## Finding a crystal with a required elastic constant C44 among crystals of space group Fm-3m

The task is to find, among 11 crystals of space group Fm-3m, a crystal whose elastic constant C44 is 117.1 GPa, allowing a deviation of 2.0 GPa. We calculate the candidates one after another with EAM in LAMMPS.

Before we begin, it is helpful to see the volume per atom of each candidate. The values in the table come from earlier calculations.

```
candidate  volume per atom (Å³)
Fe3Pd                    12.349
CuPt7                    14.478
CoNi6Pt                  11.129
AuPt7                    15.286
Mg7Ti                    21.719
FeNi6Pt                  11.069
Ni7Cu                    11.010
Ni7Pd                    11.476
NiMo3                    14.871
FeW3                     14.881
NiCu7                    11.767
```

For crystals of space group Fm-3m, earlier results suggest a simple rule: where the volume per atom is larger, the elastic constant C44 is mostly lower. We let this rule guide the search.

The first candidate is Fe3Pd, with a calculated elastic constant C44 of 100.2 GPa.

The result falls short of the target. Following the rule of thumb, we move to a smaller volume per atom and calculate Ni7Cu, whose volume per atom is 11.010 Å³. The result is 122.0 GPa.

Assuming a straight line through the two most recent points, the target should correspond to a volume per atom of about 11.311 Å³. We therefore calculate Ni7Pd, whose volume per atom of 11.476 Å³ is closest, and obtain 109.4 GPa.

We are below the target, so we look for a smaller volume per atom. The choice falls on FeNi6Pt, with 11.069 Å³, which gives 118.3 GPa.

With this result we have found the crystal we were looking for, and no further candidates need to be examined.